### Which of the crystals of space group C2/m that contain oxygen has the wanted volume per atom

This search goes through 8 crystals of space group C2/m that contain oxygen to find a volume per atom of 13.087 Å³, within 0.090 Å³. We calculate the volume per atom with MACE-MPA-0 in MACE for one crystal at a time.

Each candidate comes with a known mean atomic mass, as listed below:

```
candidate,mean atomic mass (u)
BaHfAg2O4,74.44
Hf2VWO8,59.98
ZnGeO3,37.20
Ru3PbO8,53.20
Ga2In2GeO8,43.82
Ca2Mn3O8,28.69
Y6TaNbO14,46.88
Zr2TiSiO8,32.20
```

Among crystals of space group C2/m that contain oxygen, a higher mean atomic mass mostly goes with a larger volume per atom, as earlier results show. The search uses this to choose its candidates. The first candidate, Ru3PbO8, gives 11.948 Å³. Too low, so we pick a crystal with a higher mean atomic mass, namely Hf2VWO8 at 59.98 u. It yields 12.284 Å³. The result lies below the target. We therefore turn to BaHfAg2O4, whose mean atomic mass of 74.44 u is higher, and obtain 18.549 Å³. The results collected so far and the rule behind the search point to a mean atomic mass between 59.98 u and 74.44 u. The untried candidates do not reach into this window, so the search closes without a find. Of the crystals computed, Hf2VWO8 comes closest, with 12.284 Å³.